A mean nearest-neighbour distance of 2.199 Å, within 0.003 Å, is sought among 9 crystals of space group C2/m that contain carbon. For this purpose, the candidates are calculated individually with VASP 6.6.1 at the r2SCAN level. The candidates are listed below together with their mean atomic masses, which are known in advance.

```
candidate	mean atomic mass (u)
TiTa4WC6	85.6
YCN	38.3
Hf4Ti4C5	74.3
HfTa3C4	96.2
ZrHf2WC4	85.0
TiTa3C4	79.8
Hf4CN3	96.0
Nb2CN	53.0
Zr7HfC6N2	57.3
```

In earlier results for crystals of space group C2/m that contain carbon, the mean atomic mass and the mean nearest-neighbour distance mostly increase together. This relation, limited to crystals of space group C2/m that contain carbon, served as a guide in the search. A first calculation is performed for Nb2CN and yields a mean nearest-neighbour distance of 2.183 Å. As the value falls short of the target, a candidate with a higher mean atomic mass is chosen, namely Hf4Ti4C5 (74.3 u), which yields 2.173 Å. Contrary to the expected trend, the value for Hf4Ti4C5 lies further from the target. This shows that the mean atomic mass is not the only relevant factor, and further candidates are calculated. A crystal with a higher mean atomic mass is required because the result lies below the target. TiTa3C4, with a mean atomic mass of 79.8 u, is calculated next and gives 2.201 Å. This is within the tolerance of the target, 2.199 Å, and this crystal is therefore identified as the one sought. The search ended after three runs.